This section determines the biaxial strain in the (0001) plane at which Ti3C2 (R3m) has a mean nearest-neighbour distance of 2.118 Å, within 0.002 Å, using PET-OMat-S in UPET. Runs are restricted to 0, +1, +2 and +3 %, and no intermediate settings can be computed.

With the first setting, 0 %, the value is 2.098 Å. So far the value is too low. Since stretching a crystal usually moves its atoms apart, the next setting lies on the side that corrects this, and +1 % gives 2.108 Å. Drawing a straight line through the last two results puts the target near +2.0 %, so the next run is at +2 %. It gives 2.118 Å. The target of 2.118 Å is met within the tolerance, and no further runs are needed.